Which of these 12 films with (110) faces has an ionisation energy of 8.14 eV, within 0.20 eV? We calculate the ionisation energy for one candidate at a time, using HSE06@PBE in GPAW 26.7.0. Before these calculations, the crystal structures had been relaxed with a different method, PBE.

Before we start, it helps to look at the band gap of each candidate. These values come from earlier calculations:

| candidate | crystal structure | film | band gap (eV) |
|---|---|---|---|
| KCl(110) | CsCl type | 16.3 Å | 5.5 |
| In2Ge2O7(110) | C2/m | 5.3 Å | 3.2 |
| CsKSnCl6(110) | F-43m | 3.7 Å | 4.3 |
| SiSn(110) | zinc blende | 4.3 Å, H-capped | 2.6 |
| BP(110) | zinc blende | 11.3 Å | 1.1 |
| Li5Zn7In2P7(110) | – | 14 Å, In at the surface | 1.4 |
| CdSe(110) | zinc blende | 6.6 Å | 2.2 |
| Na2Se(110) | antifluorite | 4.8 Å | 2.9 |
| BaSrCl2F2(110) | Imma | 8.6 Å | 6.4 |
| Ga2O3(110) | C2/m | 12.0 Å | 3.5 |
| LiCl(110) | rock salt | 14.6 Å | 6.4 |
| CsRbGeF6(110) | F-43m | 9.5 Å | 8.1 |

Here is a helpful pattern from earlier results: among films with (110) faces, the band gap and the ionisation energy mostly rise together. So we let the band gap guide our choice.

First we calculate BP(110) and get an ionisation energy of 5.99 eV. We are below the target, which points to a larger band gap. The next candidate is Ga2O3(110), with a band gap of 3.5 eV, and it gives 8.20 eV. This crystal matches the target of 8.14 eV, so we are done after two runs.